### Finding the biaxial strain in its plane that gives GeSe (single layer) a chosen minimum direct gap

We ask at which biaxial strain in its plane the minimum direct gap of GeSe (single layer) reaches 0.845 eV, within 0.009 eV, and answer with LDA calculations in GPAW. We treat the settings as a discrete list: 0, +0.5, +1 and +1.5 %. A run at any value outside this list is not possible.

Our first setting is 0 %. It gives 0.821 eV. Our first choice is the setting at one end of the range, and the result is too low. Only one side is left to search. We continue with +0.5 %, which gives 0.864 eV. We find no setting within the tolerance. The results for 0 % and +0.5 % enclose the target, 0.845 eV, and +0.5 % lies closest at 0.864 eV. Drawing a straight line between the two, we estimate the target at about +0.28 %.